### Matching a chosen maximum zone-centre phonon frequency without LO shift among crystals of three elements: a worked exercise

Exercise: search 11 crystals of three elements for a maximum zone-centre phonon frequency without LO shift of 727.10 cm⁻¹. The tolerance is 30.00 cm⁻¹. We calculate one candidate at a time with LDA in VASP. The table lists the mean nearest-neighbour distance of each candidate. These values come from earlier calculations.

```
candidate     structure  mean nearest-neighbour distance (Å)
TiSi3C4            P3m1                                1.892
TaNb2C3            Immm                                2.208
W3MoO12            I4mm                                1.823
ZrSiO4           I4_1md                                1.796
AgAuS              Cmcm                                2.382
Al5InSb6           P31m                                2.661
MgHfO3             P4mm                                1.998
ZnInGe     half-Heusler                                2.750
HfTiSi2            Pmmm                                2.661
InNi2Cu          P4/mmm                                2.569
TiMoSi2            Pmmm                                2.536
```

Earlier results for crystals of three elements show a trend. Those with a larger mean nearest-neighbour distance mostly have a lower maximum zone-centre phonon frequency without LO shift. We use this to guide the choice.

1. Step 1: calculate ZnInGe. The result is 143.85 cm⁻¹.
2. That value is too low. A smaller mean nearest-neighbour distance should help, so we try MgHfO3 (1.998 Å). The result is 675.19 cm⁻¹.
3. A linear estimate from the last two results suggests a mean nearest-neighbour distance of about 1.925 Å. Among those left, TiSi3C4 is nearest, at 1.892 Å. Its result is 863.97 cm⁻¹.

Consider the range that the search rule and the earlier results allow. The wanted mean nearest-neighbour distance lies between 1.892 Å and 1.998 Å. We check the untried candidates against this range. None of them falls inside it. The best result remains 675.19 cm⁻¹, obtained for MgHfO3.